### Crystals of three elements: selecting by formation energy

Target: a formation energy of −1.04 eV/atom, within 0.10 eV/atom. Candidates: 12 crystals of three elements. Method: r2SCAN in VASP, one calculation at a time.

The table lists the volume per atom of each candidate. The values come from earlier calculations.

| candidate | volume per atom (Å³) |
|---|---|
| Y5InN6 (P2/m) | 14.35 |
| Ge3Sn2Pb7 (P3m1) | 35.52 |
| Nb6SnPb (Pm-3) | 18.89 |
| YSc3N (Pm-3m) | 20.15 |
| Si2GeO6 (C222) | 14.52 |
| Si3Sn3N8 (C2) | 12.09 |
| Zn4Se3S (P-43m) | 21.89 |
| AlGaO3 (Pnma) | 9.27 |
| Ti2AlW (P4_2/mmc) | 15.98 |
| In3Sb2P (I4/mmm) | 25.91 |
| ScInN2 (Pmmn) | 12.08 |
| MgZnSe2 (R-3m) | 19.63 |

Among crystals of three elements, earlier results link the two properties. When the volume per atom is larger, the formation energy is mostly higher. The choice follows this.

The search begins with Ge3Sn2Pb7, whose formation energy is 0.22 eV/atom. The result is above the target. So the next pick is In3Sb2P, with a smaller volume per atom of 25.91 Å³. It gives −0.01 eV/atom. Too high. Next comes a crystal with a smaller volume per atom, Nb6SnPb (18.89 Å³). Result: −0.10 eV/atom. The last result is too high. So a crystal with a smaller volume per atom is next: ScInN2, with 12.08 Å³. It gives −1.05 eV/atom. This crystal matches the target −1.04 eV/atom. The search stops after four runs.